# Volume per atom of GaCuSe2 (chalcopyrite) as a function of isotropic strain: locating a target value

This section determines, by PBE calculations in the unnamed plane-wave code, the isotropic strain that brings the volume per atom of GaCuSe2 (chalcopyrite) to 21.10 Å³ with a tolerance of 0.30 Å³. It should be borne in mind that the workflow permits runs at -4.67, -4.51, -3.63, -1.27, 0 and +2.61 % alone.

Run one is made at 0 % and gives 22.65 Å³.

The value so far is too high. Since a stretched lattice has more volume per atom, the next setting lies on the side this indicates, and -1.27 % gives 21.80 Å³.

Still short of the target, though heading the right way, so the next run goes on to -3.63 %. The result is 20.27 Å³.

None of the available settings gives a result within tolerance. The nearest is -1.27 %, at 21.80 Å³. The target, 21.10 Å³, lies between the results for the neighbouring settings -3.63 % and -1.27 %, and a straight line between these reaches it at about -2.35 %.